Target: a maximum zone-centre phonon frequency without LO shift of 865.62 cm⁻¹, tolerance 7.00 cm⁻¹, among 8 crystals of four elements. The calculations use PBEsol in VASP 6.6.1 and treat one candidate at a time. Already known for each candidate is the mean atomic mass, listed here:

| candidate | mean atomic mass (u) |
|---|---|
| Ca3Ag3AsP2 (P-6) | 64.5 |
| Ti3Co3Si2Ge (P-62m) | 49.9 |
| Mg2ZrPbO6 (Fm-3m) | 44.3 |
| Li3TaTe2Se2 (Cmm2) | 76.9 |
| Zn6TeSe3S2 (P3m1) | 68.4 |
| GaInCdS4 (P222) | 60.7 |
| NaCuHgTe2 (P-4m2) | 108.5 |
| BaCuSF (P4/nmm) | 63.0 |

The choice follows a trend seen in earlier results for crystals of four elements. Those with a higher mean atomic mass mostly have a lower maximum zone-centre phonon frequency without LO shift. The first calculation treats Li3TaTe2Se2 and yields 395.18 cm⁻¹. The result falls short of the target. We move to a lower mean atomic mass and pick Mg2ZrPbO6 (44.3 u), which gives 861.60 cm⁻¹. The value falls within the tolerance, which makes this the crystal the search looks for.